Using CP2K 2026.2 at the optB88-vdW level, we looked for a crystal among 10 sheets that contain zirconium whose ionisation energy is 6.94 eV, within 0.04 eV, one calculation at a time.

For each candidate, the band gap from earlier calculations is as follows:

```
candidate           form  band gap (eV)
ZrHfS4          2 layers          1.119
Zr2PtSnS8   single layer          0.907
ZrNCl           2 layers          1.830
ZrHf4TiS12  single layer          0.899
ZrHfSnS6    single layer          1.048
ZrSe2       single layer          0.520
ZrHfSe2S2   single layer          0.760
ZrO2        single layer          4.421
ZrIN            2 layers          0.744
ZrSnS4      single layer          0.184
```

Earlier results for sheets that contain zirconium suggest that the ionisation energy is mostly higher where the band gap is larger, and the search uses this as a guide. First up is ZrIN: its ionisation energy comes out at 5.45 eV. The result is below the target, so we moved to ZrO2, whose band gap is larger at 4.421 eV. It gives 8.10 eV. The value is too high, so the next candidate, ZrHfS4, has a smaller band gap (1.119 eV). It yields 6.80 eV. The last two results, taken on a straight line, point to a band gap near 1.475 eV. Next is ZrNCl, closest at 1.830 eV. It gives 6.94 eV. That identifies the crystal sought, and no further candidates are needed.